To find the strain along [001] under uniaxial stress that brings the mean nearest-neighbour distance of Si2C3 (I-4m2) to 1.8016 Å within 0.0010 Å, a series of Tersoff calculations was run in LAMMPS. Calculations are, however, available only at -2.4, -1.2, 0, +1.2 and +2.4 %, so the answer must be drawn from these settings alone.

Starting at 0 %, one obtains 1.8078 Å.

It is known that stretching a crystal usually moves its atoms apart. As the result obtained so far is too high, the search moves accordingly to -1.2 %, where the value is 1.8012 Å. This falls within the tolerance, and the search concludes after two runs.